### Screening crystals that contain cadmium by Young's modulus

Which of 15 crystals that contain cadmium has a Young's modulus of 124.2 GPa, within 4.0 GPa? We calculate the Young's modulus one candidate at a time with PBE in the unnamed code. Earlier calculations give the formation energy of each candidate, as the following table lists.

```
candidate     structure  formation energy (eV/atom)
CdSn2Te2Se         P3m1                      −0.328
ZnCdSnO4           Pmma                      −1.390
ZnBe2Cd3Se5S       P3m1                      −0.598
Eu3CdO4           Pm-3m                      −2.359
CdS              P6_3mc                      −0.659
ZnCdGeO4           Pmma                      −1.337
Mg2Zn3CdO6           C2                      −1.731
Zn2Cd2SiGeS8       C2/m                      −0.447
MgZnCdTe3          P3m1                      −0.586
CdAs               Pbca                      −0.080
V2MnCdO7             C2                      −2.030
Cd2Bi2O7           C2/m                      −0.798
Mg2ZnCdO4            Cm                      −1.892
BaMgCd4Sb4         P2/m                      −0.325
Cd6TeSe5           P3m1                      −0.590
```

For crystals that contain cadmium, earlier results link a higher formation energy mostly to a lower Young's modulus. We pick candidates with this in mind.

1. The first candidate is CdSn2Te2Se, and its Young's modulus comes out as 43.3 GPa.
2. Since the value is too low, we choose Mg2ZnCdO4, with a lower formation energy of −1.892 eV/atom, and obtain 96.5 GPa.
3. The result falls short of the target. Next comes Eu3CdO4, whose formation energy is lower at −2.359 eV/atom, and it yields 125.0 GPa.

The result satisfies the target 124.2 GPa, so the search ends here. It takes three runs.